Find the biaxial strain in the (100) plane for which the density of Cs6ZnSnS6 (Cm) equals 4.042 g/cm³, within 0.010 g/cm³. The calculations use PBEsol and run in VASP 6.6.1. Only the following settings can be computed: -2.4, -1.2, 0, +1.2 and +2.4 %.

First, a run at 0 %. This gives 3.929 g/cm³. We have a value that is too low. It is known that stretching a crystal usually lowers its density. This points to -2.4 % as the next setting. That run gives 4.043 g/cm³. The target of 4.042 g/cm³ is reached within the tolerance. The search ends after two runs. If we interpolate between the runs, the value 4.042 g/cm³ lies at about -2.38 %.